**Mean nearest-neighbour distance among crystals that contain zirconium**

We look for a crystal with a mean nearest-neighbour distance of 2.213 Å, allowing 0.020 Å. There are 12 candidates, all crystals that contain zirconium. The calculations use SevenNet-l3i5 in SevenNet 0.13.0, one candidate at a time. The mean atomic mass of each candidate is already known:

| candidate | structure | mean atomic mass (u) |
|---|---|---|
| La3ZrO | Pm-3m | 105 |
| Zr3HfC4 | C2/m | 63 |
| ZrHfO4 | I-4m2 | 56 |
| ZrFe2Si2 | I4/mmm | 52 |
| MgZrZnRu | F-43m | 70 |
| ZrRuN2 | R-3m | 55 |
| Zr4AlN3 | P6_3/mmc | 54 |
| YZrPt4 | F-43m | 160 |
| ZrHfZn2O6 | Fm-3m | 50 |
| Zr2TeN | Pmm2 | 81 |
| PbZrO3 | Pnma | 69 |
| ZrSnS4 | Pc | 56 |

For crystals that contain zirconium, those with a higher mean atomic mass mostly have a larger mean nearest-neighbour distance. This guides the choice. The calculation for ZrSnS4 comes first. It gives a mean nearest-neighbour distance of 2.590 Å. The value is too high. A lower mean atomic mass should help, so we try ZrHfZn2O6 (50 u). It gives 2.214 Å. The result meets 2.213 Å. This is the crystal we sought, found after two runs.